## Screening crystals of space group P4mm by band gap

Among 9 crystals of space group P4mm, we look for a band gap of 2.89 eV, within 0.10 eV. Calculations with r2SCAN+rVV10 in VASP test the candidates one after another. Each crystal structure was first relaxed with PBE, then used in these calculations.

We already have the mean atomic mass for all candidates:

\begin{tabular}{lr}
\hline
candidate & mean atomic mass (u) \\
\hline
ZrHfPb2O6 & 78.01 \\
SrZrGa4Pd4 & 88.34 \\
Ba2HfTiO6 & 59.70 \\
HfTiPb2O6 & 73.68 \\
LaY7H8O8 & 37.39 \\
Ba2ZrTiO6 & 50.97 \\
Rb2Mg2BiSb & 91.71 \\
NiPtSiGe & 88.62 \\
TiCu2W & 89.70 \\
\hline
\end{tabular}

The choice is guided by earlier results. In crystals of space group P4mm, a higher mean atomic mass mostly comes with a smaller band gap.

1. The first candidate is ZrHfPb2O6. Its band gap comes out at 2.56 eV.
2. Below target, so the search turns to a lower mean atomic mass. HfTiPb2O6 has 73.68 u and gives 2.86 eV.

Close enough. This is the crystal with a result near 2.89 eV, and no more candidates are needed.